Which of 12 crystals of four elements has a formation energy of −2.1884 eV/atom, within 0.0800 eV/atom? The formation energy is calculated with PBE in CP2K, one candidate at a time. From earlier calculations, the candidates have the following values of mean nearest-neighbour distance.

```json
[
  {"candidate": "Sr2TaRuO6 (C2/m)", "mean nearest-neighbour distance (Å)": 2.1165},
  {"candidate": "ZrTiPdSi3 (Amm2)", "mean nearest-neighbour distance (Å)": 2.6277},
  {"candidate": "GeSnSb4S8 (Cm)", "mean nearest-neighbour distance (Å)": 2.5363},
  {"candidate": "Al3AsPN (P3m1)", "mean nearest-neighbour distance (Å)": 2.1700},
  {"candidate": "TaNbW2S8 (Cmm2)", "mean nearest-neighbour distance (Å)": 2.3784},
  {"candidate": "Zr2TeSO2 (P2_1)", "mean nearest-neighbour distance (Å)": 2.3167},
  {"candidate": "NaLiTa2O6 (Cmmm)", "mean nearest-neighbour distance (Å)": 2.0741},
  {"candidate": "Ba2TaRuO6 (P4/mmm)", "mean nearest-neighbour distance (Å)": 2.1712},
  {"candidate": "MgMoPb2O6 (I4/m)", "mean nearest-neighbour distance (Å)": 2.1015},
  {"candidate": "TaW2MoP4 (P-6m2)", "mean nearest-neighbour distance (Å)": 2.4740},
  {"candidate": "Al3In3As2P4 (Cm)", "mean nearest-neighbour distance (Å)": 2.4599},
  {"candidate": "Zr2HfTiSe8 (I-42m)", "mean nearest-neighbour distance (Å)": 2.5942}
]
```

Among crystals of four elements, a larger mean nearest-neighbour distance has in earlier results mostly gone with a higher formation energy. The search makes use of this.

First, TaW2MoP4 is calculated, giving −0.6226 eV/atom. This is too high, so a crystal with a smaller mean nearest-neighbour distance is taken next: Sr2TaRuO6, whose mean nearest-neighbour distance is 2.1165 Å. It gives −2.5260 eV/atom. Drawing a straight line through the two latest results gives a mean nearest-neighbour distance of about 2.1799 Å. Ba2TaRuO6, with 2.1712 Å, is closest among those left and yields −2.4609 eV/atom. The last two results, joined by a straight line, point to a mean nearest-neighbour distance near 2.4002 Å. The closest remaining candidate, TaNbW2S8 (2.3784 Å), gives −0.7200 eV/atom. The value lies above the target. The next candidate has a smaller mean nearest-neighbour distance: Zr2TeSO2, at 2.3167 Å, which gives −2.2280 eV/atom. With the target at −2.1884 eV/atom, this result is close enough, and the search concludes with this crystal.